In this example we ask at which biaxial strain in the (0001) plane the volume per atom of MoSeS (P-3m1) reaches 17.1 Å³, within 0.1 Å³. We answer the question with calculations using PBE+D3(BJ) in GPAW. The available settings are limited to -4.5, -3, -1.5 and 0 %, and the answer must be sought among these.

At 0 %, the calculated value is 18.4 Å³. Our result is too high, and we use what is known to decide the next step. As stretching a crystal usually gives it more volume, the appropriate setting is −1.5 %. With it we obtain 18.0 Å³. The last two runs define a straight line, which crosses the target at approximately −4.9 %. At the nearest available setting, −4.5 %, we obtain 17.1 Å³. The result meets the target of 17.1 Å³ within the tolerance, and no further runs are needed.

To close this part, the runs are shown once more in a single table, in the order in which they were done.

```
strain (%)  volume per atom (Å³)
0                           18.4
−1.5                        18.0
−4.5                        17.1
```